Problem: determine the share of Ga replaced by Al that gives Ga3In3Se4S2 (Cm) a lattice parameter a of 16.33 Å ± 0.01 Å. Method: PBE+D3(BJ), as run in SIESTA. Runs can be carried out at 0, 33.3, 66.7 and 100 %, and at no other setting.

A first calculation at 33.3 % gives 16.27 Å. The value is below the target. Since a single point gives no direction, a second run follows at 100 %. It gives 16.39 Å. From a linear estimate based on the last two runs, the target should be reached at roughly 67 %. The nearest available setting is 66.7 %, so the next run is made there. It gives 16.33 Å. This is within the tolerance, so the search ends.